Which of the crystals of four elements has the wanted elastic constant C12

This section searches 11 crystals of four elements for an elastic constant C12 of 77.5 GPa, with a tolerance of 4.0 GPa. The calculations use PBEsol in VASP and proceed candidate by candidate. Previous calculations supply the formation energy for all candidates. They are listed below.

| candidate | formation energy (eV/atom) |
|---|---|
| GaIn4As4P (R3m) | -0.21 |
| ScAl2InN4 (I-4) | -1.15 |
| ScAlGa2S6 (R3) | -1.01 |
| Zn4TeSeS2 (P3m1) | -0.62 |
| Y2ScAlO6 (P-6m2) | -3.50 |
| Al2GaAsP2 (I-4m2) | -0.46 |
| Ti2NbCN2 (I4mm) | -1.43 |
| Be3HgSe2S2 (P3m1) | -0.66 |
| Ti2TaC2N (P-3m1) | -1.21 |
| Y2ScAlN4 (P-42m) | -1.46 |
| ScInCu2O4 (P-3m1) | -1.81 |

Among crystals of four elements, a higher formation energy has in earlier results mostly gone together with a lower elastic constant C12. The search draws on this tendency.

A first calculation for Al2GaAsP2 gives an elastic constant C12 of 31.8 GPa. The next candidate, ScAl2InN4, has a lower formation energy of -1.15 eV/atom, since the last result was too low. It gives 140.2 GPa. Through the two latest results we draw a straight line, which meets the target near a formation energy of -0.75 eV/atom. We take Be3HgSe2S2, with -0.66 eV/atom, and obtain 46.0 GPa. A straight line through the last two results puts the target at a formation energy of about -0.82 eV/atom. Among the remaining candidates, ScAlGa2S6 comes nearest with -1.01 eV/atom, and it gives 76.4 GPa. This meets the target of 77.5 GPa within the tolerance. The crystal sought has been found after four runs.